Target: a transverse strain of -1.231 % for CuAu3Sn4 (P2/m), within 0.100 %, set by strain along [001] under uniaxial stress. Runs use r2SCAN in VASP. The choice of setting is restricted to -3, -1.5, +1.5 and +3 %.

First run: +1.5 %, with -0.624 %. Because a crystal that is stretched in one direction usually shrinks across it, a value that is too high calls for a move to +3 %. That setting gives -1.224 %. This meets the target within the tolerance, and no further runs are needed.